# Finding the wanted elastic constant C12 among crystals of space group P4mm

Goal: among 10 crystals of space group P4mm, one with an elastic constant C12 of 37 GPa, within 4 GPa. The elastic constant C12 is calculated per candidate with PET-OMat-S in UPET. Previous calculations provide the mean nearest-neighbour distance of each candidate. The table lists them.

| candidate | mean nearest-neighbour distance (Å) |
|---|---|
| Cr2WMoN2 | 2.0467 |
| AlFeCoNi | 2.4597 |
| MgZn2SbP | 2.6745 |
| Sr2SnBiP2 | 2.7080 |
| Ti2Al2Ni2CuRu | 2.5750 |
| TaAlCoNi | 2.5168 |
| TiVMnCo | 2.5072 |
| Co2Pd2RuSi5 | 2.4874 |
| Co3Cu3Sb2 | 2.6267 |
| AlGaIrRu | 2.5998 |

For crystals of space group P4mm, earlier results link a larger mean nearest-neighbour distance to a lower elastic constant C12 in most cases. The choice of candidates follows this rule. For AlGaIrRu, the first candidate, the calculation gives 139 GPa. We need a lower value and therefore a larger mean nearest-neighbour distance. The next candidate, Sr2SnBiP2 (2.7080 Å), yields 39 GPa. With this result the target of 37 GPa is met, and the search among the crystals is complete.